# Thickness of a film with (10-10) faces as a control on the minimum direct gap of MgTe (wurtzite)

For MgTe (wurtzite), we search for the thickness of a film with (10-10) faces that yields a minimum direct gap of 2.86 eV within 0.02 eV, running PBE calculations in GPAW 26.7.0. We restrict the runs to 4, 8, 12 and 16 Å, and no intermediate settings are computed.

The first run, at 16 Å, gives 2.41 eV. With the first run at the edge of the range and its value too low, every remaining candidate lies on one side. The search turns to 8 Å and obtains 2.50 eV.

A further step in the same direction, to 4 Å, follows and gives 2.86 eV. The value now falls within the tolerance, which ends the search after three runs.